This search sought the uniaxial strain along z giving MgTe (wurtzite) a pressure of -0.99 GPa, within 0.04 GPa. All runs used PBEsol with the unnamed code. Runs were possible only at +0.6, +1.2, +1.8, +2.4 and +3 %.

The search started at +1.2 %, which gave -0.43 GPa. The last value came out too high. As stretching a crystal lowers the pressure in it, the appropriate side was clear, and +1.8 % produced -0.63 GPa.

A straight line through the two latest runs gave about +2.88 % for the target, so the next run was at +3 %, the closest available. It gave -1.02 GPa. As this lay within the tolerance, the search stopped here, having used three runs.

All runs described above are listed below in the order in which they were made.

| strain (%) | pressure (GPa) |
|---|---|
| 1.2 | -0.43 |
| 1.8 | -0.63 |
| 3 | -1.02 |